The search is for one of 11 crystals of space group C2 that contain lead with a mean nearest-neighbour distance of 2.921 Å, give or take 0.040 Å. Each candidate is calculated in turn with r2SCAN in VASP.

Here is the known mean atomic mass for each candidate:

| candidate | mean atomic mass (u) |
|---|---|
| Rb2GePbO4 | 64.35 |
| Si2GePbO8 | 38.67 |
| Cu2GePbSe2S2 | 78.62 |
| Cs2GePbO4 | 76.21 |
| Zn2GePbAs4 | 88.78 |
| Ta2Pb3O8 | 85.50 |
| K2GePbO4 | 52.75 |
| Zn2Pb2As3P | 100.11 |
| Mg2Hg2Ge3PbAs8 | 92.14 |
| Mg10TlPb | 54.55 |
| AgAuPb3 | 185.29 |

Past results for crystals of space group C2 that contain lead point the way, since a higher mean atomic mass in these crystals has mostly come with a larger mean nearest-neighbour distance. Zn2Pb2As3P goes first, and its mean nearest-neighbour distance comes out at 2.474 Å. The result is below the target, so we turn to a crystal with a higher mean atomic mass, namely AgAuPb3 (185.29 u), which gives 2.930 Å. This crystal fits the target of 2.921 Å, and the search ends here.